We determine the biaxial strain in the (11-20) plane at which LiO (P6_3/mmc) has a density of 2.229 g/cm³. The tolerance is 0.010 g/cm³. Calculations use AM05 as implemented in Quantum ESPRESSO. Calculations are available only at -3, -1.5, 0, +1.5 and +3 %.

We start at -1.5 %. This gives 2.388 g/cm³. The current result is too high. It is known that stretching a crystal usually lowers its density. This points to 0 %, which yields 2.331 g/cm³. A straight line through the last two runs reaches the target near +2.7 %. The nearest available setting is +3 %. It gives 2.225 g/cm³. It matches 2.229 g/cm³ within the tolerance. The search ends after three runs.